At what pressure does the lattice parameter a of NbB2 (P6/mmm) come to 3.0511 Å, within 0.0010 Å? This is answered by calculations with LDA, carried out in GPAW. The settings covered by the runs are 0, 2, 4, 6 and 8 GPa. No other settings can be checked with this data.

The search starts at 0 GPa, where the result is 3.0687 Å. At this point the value is too high. The search continues on the side given by the fact that pressure usually shortens the lattice parameters, which leads to 2 GPa and a result of 3.0629 Å. A straight line through the last two runs reaches the target at about 6.1 GPa. The nearest available setting is 6 GPa, which gives 3.0515 Å. Since this falls within the tolerance, the search is complete.